Searching among crystals of space group Pn-3m for a chosen formation energy

The aim of this search is to find which of 12 crystals of space group Pn-3m has a formation energy of 0.107 eV/atom, within 0.020 eV/atom. The formation energy is calculated with PET-OMat-S in UPET 0.3.1 for one candidate at a time. Each candidate's mean atomic mass is known from the outset and is listed below.

\begin{tabular}{lr}
\hline
candidate & mean atomic mass (u) \\
\hline
Mg3CdGe2 & 55 \\
Hg3As2 & 150 \\
Zn3Sb2 & 88 \\
Sn3Sb2 & 120 \\
Mg3Sb2 & 63 \\
Mg3P2 & 27 \\
Zn3As2 & 69 \\
Cd3Bi2 & 151 \\
Cu3As2 & 68 \\
Hg3Sb2 & 169 \\
MgCd3Ge2 & 84 \\
CuAg2Au3Sn2 & 138 \\
\hline
\end{tabular}

Earlier results suggest a useful rule for crystals of space group Pn-3m: where the mean atomic mass is higher, the formation energy is mostly higher as well. The search followed this rule in choosing candidates.

The first calculation is made for Sn3Sb2 and gives 0.187 eV/atom.

This is too high, so a crystal with a lower mean atomic mass is tried next: MgCd3Ge2, whose mean atomic mass is 84 u. It gives 0.022 eV/atom.

The last two results define a straight line that reaches the target at a mean atomic mass of about 103 u. Of the candidates not yet calculated, Zn3Sb2 (88 u) is closest, and its result is 0.110 eV/atom.

Since this lies within the tolerance, the crystal in question is the one sought, and the search stops after three runs.